In this example, the question is at which biaxial strain in the (100) plane the Fermi velocity of Fe2PdRu (P4/mmm) reaches 1.968 ×10⁵ m/s, within 0.005 ×10⁵ m/s. To answer it, we run calculations with PBEsol in VASP. For this question, the allowed settings are -1.5, -0.75, 0, +0.75 and +1.5 %. A run at any other setting is not possible.

Our first try is at 0 %, and it gives 2.000 ×10⁵ m/s.

That is too high. With only one run, we do not yet know which way to go, so a second run is made at -0.75 %. It gives 1.966 ×10⁵ m/s.

We are now within the tolerance, which ends the search after two runs.